The question is which of 9 films that contain indium has an ionisation energy of 4.81 eV, within 0.02 eV. The ionisation energy is calculated with PBEsol+D3(BJ) in SIESTA, one candidate at a time. Before these calculations, each structure was relaxed with r2SCAN. Earlier calculations have already provided the band gap of every candidate, summarised in the table that follows.

| candidate | crystal structure | film | band gap (eV) |
|---|---|---|---|
| Ga2InSb3(100) | I-4m2 | 8.9 Å | 0.6 |
| Al2GaInSb2P2(010) | Cm | 8.3 Å | 1.0 |
| InCdSbS(11-20) | R3m | 6.6 Å | 1.2 |
| AlIn2P2N(11-20) | P3m1 | 5.8 Å | 0.6 |
| GaInS3(11-20) | R3c | 6.4 Å | 1.2 |
| Al2InSb3(100) | Imm2 | 6.7 Å | 0.2 |
| In5Sb2P3(100) | Imm2 | 8.6 Å | 1.1 |
| In5Sb2AsP2(11-20) | R3m | 8.7 Å | 1.0 |
| AlIn2Sb3(100) | I-4m2 | 4.5 Å | 1.2 |

For films that contain indium, earlier calculations indicate that where the band gap is larger, the ionisation energy is mostly higher as well. This trend steers the search. Starting with GaInS3(11-20), the calculation gives 5.99 eV. As the result is too high, the search moves to a smaller band gap and takes Al2InSb3(100) (0.2 eV), which comes out at 4.76 eV. To bring the result up, a crystal with a larger band gap is needed, and Ga2InSb3(100), with a band gap of 0.6 eV, gives 4.44 eV. The rule of thumb fails for Ga2InSb3(100), whose result lies further from the target than before. Evidently the band gap is not the only factor, and the search proceeds. As the result is too low, the search moves to a larger band gap and takes In5Sb2AsP2(11-20) (1.0 eV), which comes out at 4.81 eV. The value is close enough to the target of 4.81 eV, so the search ends with this crystal.